The question is which of 11 crystals of space group Pmma has a formation energy of -0.451 eV/atom, within 0.060 eV/atom. We calculate the formation energy with r2SCAN in VASP 6.6.1, one candidate at a time. We can start from what earlier calculations tell us, namely the mean nearest-neighbour distance of each candidate:

```
candidate   mean nearest-neighbour distance (Å)
Cu3AuSn4                                 2.6548
AlMoN2                                   2.0613
IrW                                      2.7262
CoMo                                     2.5717
LuInCo2                                  2.5688
NbNi                                     2.6192
IrMoO5                                   1.9039
TiNbO4                                   1.8939
ZrTaN2                                   2.2419
CdHgSn2Se2                               2.8436
AgHgSCl                                  2.5003
```

For crystals of space group Pmma, the mean nearest-neighbour distance and the formation energy have mostly risen together in earlier results: a larger mean nearest-neighbour distance, a higher formation energy. That tells us where to look next. Let's begin with IrW. Its formation energy is -0.294 eV/atom. Too high. We go to a smaller mean nearest-neighbour distance and take Cu3AuSn4, whose mean nearest-neighbour distance is 2.6548 Å. That gives -0.006 eV/atom. The rule of thumb doesn't hold for Cu3AuSn4: the result got further from the target, so other things matter besides the mean nearest-neighbour distance. We're over the target, so the next candidate should have a smaller mean nearest-neighbour distance. AgHgSCl has 2.5003 Å, and it comes out at -0.456 eV/atom. This result falls within the tolerance, which makes this crystal the one being looked for.